## Searching crystals of space group Fm-3m for a given band gap

Take 11 crystals of space group Fm-3m. We're looking for a band gap of 10.64 eV, to within 0.20 eV. We compute one candidate at a time, with HSE06@PBE in GPAW. We didn't relax the structures in this step. They'd been relaxed with PBEsol before. Here's the mean atomic mass of each candidate. That part is known already.

```
candidate,mean atomic mass (u)
KNa2AlF6,22.6
Sr2MoPbO6,57.4
Cs2PdCl6,65.0
Ca2HfSnO6,47.3
K2PdF6,33.2
K2TlSbBr6,88.4
Na2PdF6,29.6
Cs2LiBiBr6,96.1
Ca2LiReO6,36.9
Li6MgF8,14.5
Ba2OsH6,52.3
```

Here is a useful trend. Among crystals of space group Fm-3m, when the mean atomic mass is higher, the band gap is mostly smaller. Earlier results show this. We follow it. First candidate: Na2PdF6. Result: 4.28 eV. Too low. So next we want a lower mean atomic mass. That's Li6MgF8, at 14.5 u. It gives 10.73 eV. That is close enough to 10.64 eV. We are done after two runs.